## Which strain along [010] under uniaxial stress brings Au4N3Cl3 (C2) to the wanted density?

This report tracks a search: we vary the strain along [010] under uniaxial stress for Au4N3Cl3 (C2) until its density reaches 8.22 g/cm³ within 0.01 g/cm³, calculating with PBEsol in the unnamed plane-wave code. We restrict the search to 0, +1, +2 and +3 %, since the setup allows runs at these settings only.

The first result is 8.32 g/cm³, at 0 %. The current value is too high, and stretching a crystal usually lowers its density. The next run therefore uses +2 % and returns 8.25 g/cm³. By a linear estimate, the target lies at about +2.9 %. The run at +3 %, the nearest available setting, gives 8.22 g/cm³. This lies within the tolerance, and the search closes after three runs.